For In2TeSe (single layer), the goal is a formation energy of -0.356 eV/atom within 0.001 eV/atom, and PBEsol calculations in VASP are used to find the share of Se replaced by S that achieves it. Only the settings 0, 33.3, 66.7 and 100 % were available for the calculations, and any answer must be drawn from them.

The first run, at 33.3 %, gives -0.360 eV/atom. The value is too low. Because one run cannot indicate the direction, a second one at 66.7 % is needed, and it gives -0.367 eV/atom. A straight line through the last two runs reaches the target at about 14 %. The nearest available setting is 0 %, which gives -0.357 eV/atom. The result falls within the tolerance, which ends the search after three runs.